# Finding a density match among crystals of two elements

Goal: among 8 crystals of two elements, find one with a density of 3.275 g/cm³, within 0.200 g/cm³. Density is calculated one candidate at a time with HSE12s+SOC in the unnamed code. The table lists the known mean atomic mass of each candidate.

```json
[
  {"candidate": "MoC", "structure": "NiAs type", "mean atomic mass (u)": 53.98},
  {"candidate": "MoP", "structure": "NiAs type", "mean atomic mass (u)": 63.46},
  {"candidate": "TiSi2", "structure": "Cmcm", "mean atomic mass (u)": 34.68},
  {"candidate": "ScSi2", "structure": "Cmcm", "mean atomic mass (u)": 33.71},
  {"candidate": "MoAs", "structure": "NiAs type", "mean atomic mass (u)": 85.44},
  {"candidate": "ZrSi2", "structure": "Cmcm", "mean atomic mass (u)": 49.13},
  {"candidate": "TaSi2", "structure": "Cmcm", "mean atomic mass (u)": 79.04},
  {"candidate": "MoN", "structure": "P6_3mc", "mean atomic mass (u)": 54.98}
]
```

For crystals of two elements, a higher mean atomic mass has mostly gone with a higher density in earlier results. That trend steers the selection. Starting with MoAs, the density comes out as 9.039 g/cm³. This is too high, so a crystal with a lower mean atomic mass comes next: TiSi2, whose mean atomic mass is 34.68 u. It gives 4.133 g/cm³. Result too high. Next candidate ScSi2, mean atomic mass 33.71 u, lower than before. Result 3.364 g/cm³. This crystal is the one the search was looking for.